**Searching crystals that contain nitrogen for one with the wanted density**

Here is the search for a density of 4.4 g/cm³, within 0.3 g/cm³, among 9 crystals that contain nitrogen. The density was calculated for one candidate at a time, with PET-OMAD-S in UPET 0.3.1. The mean atomic mass of every candidate is already known and is listed below.

\begin{tabular}{lrr}
\hline
candidate & structure & mean atomic mass (u) \\
\hline
AlGaB2N4 & R3m & 22 \\
MoN & P6\_3mc & 55 \\
ScAl2InN4 & I-4 & 34 \\
HfNbN2 & P-6m2 & 75 \\
Zr3Ti3C2N4 & Pmm2 & 41 \\
YScIn2N4 & P4/mmm & 52 \\
YScInN3 & Imm2 & 48 \\
YGaN2 & Cm & 47 \\
Ta3NbCN3 & Cm & 86 \\
\hline
\end{tabular}

Earlier results for crystals that contain nitrogen show that those with a higher mean atomic mass mostly have a higher density, and I used that to guide the choice.

The search began with Ta3NbCN3, giving 10.9 g/cm³. Being above the target, this pointed towards a lower mean atomic mass, so I took Zr3Ti3C2N4 next, with a mean atomic mass of 41 u, and got 6.3 g/cm³. A straight line through the last two results puts the target at a mean atomic mass of about 22 u. Of those left, AlGaB2N4 comes nearest with 22 u, and it gave 4.3 g/cm³. So this is the crystal in question, and the search ended after three runs.